## Finding the pressure that gives Ni3Sn4 (C2/m) the wanted volume per atom

The task here is to find the pressure at which Ni3Sn4 (C2/m) has a volume per atom of 15.779 Å³, allowing 0.100 Å³ either way. The calculations use LDA in CP2K 2026.2. The settings at which I am able to carry out runs are 0, 5, 10, 15 and 20 GPa.

A run at 0 GPa comes first, and it yields 16.922 Å³.

My result is too high at this point. Since pressure lowers the volume per atom, the next setting should be 10 GPa. It gives 15.797 Å³. That meets the tolerance, and the search is complete.